# Locating the thickness of a film with (001) faces at which Mg2ZnO3 (Immm) reaches a target ionisation energy

We want to find the thickness of a film with (001) faces at which Mg2ZnO3 (Immm) has an ionisation energy of 4.383 eV, give or take 0.002 eV. The runs use PBE in GPAW 26.7.0. Only the settings 4.5, 9.1, 13.6 and 18.1 Å can be computed, and the search is restricted to these values.

The first run, at 4.5 Å, gives 3.904 eV.

Because the first run already sat at the end of the range and came out too low, every remaining setting lies on one side of it. We therefore continued with 13.6 Å and obtained 4.383 eV. This meets the target of 4.383 eV within the tolerance, so no further runs are needed.